In search of the right strain along [100] under uniaxial stress: the minimum direct gap of Si2Ge3SnN8 (Pm)

The aim here is to find the strain along [100] under uniaxial stress at which Si2Ge3SnN8 (Pm) attains a minimum direct gap of 3.50 eV, to within 0.01 eV. The answer comes from calculations with HSE06@PBE, run in GPAW. The crystal structures used here had previously been relaxed with PBEsol. Calculations are available only at the following settings: 0, +0.8, +1.6 and +2.4 %.

At 0 %, the starting point, the calculation returns 3.67 eV. Since the first run already used an extreme setting and its result came out too high, there was no choice about the direction of the next step. That step was +1.6 %, with a result of 3.57 eV.

On a linear estimate from the last two runs, the target lies near +2.72 %. The nearest setting on offer is +2.4 %, with a result of 3.50 eV. With this result inside the tolerance, the search is complete after three runs.